At what pressure does ZrHfO4 (Pc) reach a density of 8.29 g/cm³, to within 0.02 g/cm³? I run PET-OMAD-S calculations in UPET 0.3.1 to answer that. I can run the calculations at 0, 1.5, 3 and 4.5 GPa and at no other settings.

I start at 0 GPa and get 8.05 g/cm³. So far the value comes out too low. I choose 1.5 GPa next because pressure raises the density, and it gives 8.16 g/cm³. The linear estimate from the last two runs puts the target at about 3.3 GPa. At 3 GPa, the closest setting I can use, the value is 8.24 g/cm³. A straight line through the last two results points to about 3.9 GPa. I run 4.5 GPa, the closest setting available, and it gives 8.32 g/cm³. Although 8.29 g/cm³ falls between the results for the neighbouring settings 3 GPa and 4.5 GPa, neither of them comes within the tolerance, so the search ends without a match. Of the two, 4.5 GPa comes closest with 8.32 g/cm³, and interpolating linearly between them puts the target near 3.9 GPa.